A crystal with an electron affinity of 4.9 eV, within 0.1 eV, was searched for among 13 films that contain zinc. To this end, the electron affinity was computed with GPAW 26.7.0, using WC, for one candidate at a time. The crystal structures had been relaxed beforehand with r2SCAN. Earlier calculations provide the band gap for every candidate. These values are given below.

| candidate | crystal structure | film | band gap (eV) |
|---|---|---|---|
| ZnO(10-10) | wurtzite | 11.4 Å | 0.9 |
| Zn2BeSeS2(11-20) | P3m1 | 7.5 Å | 2.7 |
| ZnCd2SeS2(100) | I-4m2 | 8.1 Å | 1.5 |
| Mg3Zn2CdTe6(10-10) | P31m | 20.1 Å | 1.7 |
| ZnPbS2(11-20) | R3m | 7.8 Å | 1.7 |
| ZnSnAs2(110) | I-42d | 10.3 Å | 0.3 |
| ZnCdSe2(11-20) | R3m | 4.1 Å | 2.3 |
| MgZnSeS(11-20) | R3m | 8.1 Å | 2.5 |
| ZnCdTeSe(11-20) | R3m | 8.6 Å | 1.4 |
| HgZnTe2(11-20) | R3m | 6.7 Å | 1.1 |
| MgZnO2(010) | Pmc2_1 | 16.8 Å | 1.7 |
| MgZn2Te3(100) | Imm2 | 10.9 Å | 1.9 |
| ZnHgSeS(11-20) | P3m1 | 8.1 Å | 1.4 |

Candidates were selected with the help of earlier results for films that contain zinc, which show that a larger band gap mostly coincides with a smaller electron affinity.

The first candidate was MgZnSeS(11-20), for which an electron affinity of 3.6 eV was obtained. The value being below the target, the next candidate was ZnO(10-10), which has a smaller band gap (0.9 eV). It gave 4.9 eV. This crystal is therefore the one that was sought, and the search was ended.